## Which of the crystals that contain antimony has the wanted band gap

Calculations with PBE+D3(BJ) in Quantum ESPRESSO are used, one candidate at a time, to find which of 12 crystals that contain antimony reaches a band gap of 0.21 eV, allowing 0.04 eV. Before these calculations, each structure was relaxed with PBEsol. For each candidate, the table gives the mean atomic mass, which is known in advance.

```
candidate   structure  mean atomic mass (u)
SbO2             C2/c                  51.3
Al6BiSbAs4       C222                  66.0
GaB3Sb2As2       P3m1                  61.9
Al2GaSbP2        Imm2                  51.2
SbSe2            C2/c                  93.2
GaAlSb2          P3m1                  85.1
CaMg2Sb2        P-3m1                  66.4
Ca3SbP           Pmm2                  54.6
Al4Sb3P         I-42m                  63.0
GaInSb2         F-43m                 107.0
AlIn2Sb2As       P3m1                  95.8
GaInSb2         P-4m2                 107.0
```

Earlier results for crystals that contain antimony show that those with a higher mean atomic mass mostly have a smaller band gap, and this guides the choice of candidates.

The search opens with SbO2, for which the result is 2.31 eV. That is too high, so a crystal with a higher mean atomic mass is chosen next: GaInSb2 (F-43m), whose mean atomic mass is 107.0 u. It gives 0.00 eV. As the result is too low, the search moves to a lower mean atomic mass and takes AlIn2Sb2As (95.8 u), which comes out at 0.00 eV. That is too low, so a crystal with a lower mean atomic mass is chosen next: SbSe2, whose mean atomic mass is 93.2 u. It gives 0.23 eV. This meets the target of 0.21 eV within the tolerance, so this crystal is the match, after four runs.